Calculations with PET-MAD-S 1.6 in UPET were run on one candidate at a time to find which of 13 crystals of four elements had a longitudinal speed of sound of 4.750 km/s, within 0.100 km/s. The following values of mean nearest-neighbour distance, one per candidate, came from earlier calculations.

| candidate | mean nearest-neighbour distance (Å) |
|---|---|
| AlGaBP3 (Imm2) | 2.2003 |
| Cs2MgZnF6 (Fm-3m) | 2.2674 |
| Al2W4CN (P-3m1) | 2.3100 |
| Zr2Nb2Si3Ge (Pm) | 2.5538 |
| Al3Ga2InP6 (Cm) | 2.3738 |
| Al2In2Se3S3 (C2) | 2.4755 |
| Mg3Zn3Se5S (Cm) | 2.4547 |
| AlIn2As2P (I-4m2) | 2.5162 |
| Ta3AgPtW3 (Pmmm) | 2.7660 |
| Mg2Cd3Te3Se2 (Cm) | 2.6836 |
| CsYZnTe3 (Cmcm) | 2.9305 |
| AuPdSnBi (P3m1) | 2.7760 |
| GaAgTeSe (P3m1) | 2.4942 |

Among crystals of four elements, a larger mean nearest-neighbour distance had mostly gone with a lower longitudinal speed of sound in earlier results, and the choice was guided by this.

CsYZnTe3 was calculated first and gave 2.755 km/s. The value was too low. The search moved to a smaller mean nearest-neighbour distance with Mg2Cd3Te3Se2 (2.6836 Å), which gave 3.506 km/s. A straight line through the last two results put the target at a mean nearest-neighbour distance of about 2.2746 Å. Of the remaining candidates, Cs2MgZnF6 came nearest, with 2.2674 Å, and it gave 4.814 km/s. This crystal was accepted as the one sought, which ended the search.